The shear strain between [110] and [001] needed for a given minimum direct gap of BaSnO3 (cubic perovskite)

To find the shear strain between [110] and [001] at which BaSnO3 (cubic perovskite) has a minimum direct gap of 1.08 eV within 0.01 eV, runs at several settings are calculated with LDA in Elk. Structural relaxation was done beforehand with HSE06, a different method from that of the calculations themselves. Calculations are available only at 0, +1.5, +3 and +4.5 %.

Starting at +3 %, the result is 1.15 eV. This is above the target. One run does not show which way to go, so a second run is made at +4.5 %. It gives 1.08 eV. Since the value is now within the tolerance, no further runs are needed. The search took two runs in all.